The task was to determine at which strain along [1-100] under uniaxial stress ZrSnSeS3 (P3m1) has a transverse strain of 0.150 % to within 0.040 %. I answered it with PET-OMat-S+D3(BJ) runs in UPET 0.3.1. My runs are restricted to a fixed set of settings, namely -1.5, -0.75, +0.75 and +1.5 %.

I began with a run at -1.5 %, which gave 0.346 %. At this point the result is too high. I know that a crystal that is stretched in one direction usually shrinks across it, so the next setting to try is +0.75 %. It gave -0.186 %. The linear estimate from the two latest runs is -0.67 %. Taking the nearest setting, -0.75 %, I obtained 0.177 %. The result lies within the tolerance of the target, so no further runs are needed.

All of the runs above are summarized in the following table, in chronological order.

| strain (%) | transverse strain (%) |
|---|---|
| -1.5 | 0.346 |
| 0.75 | -0.186 |
| -0.75 | 0.177 |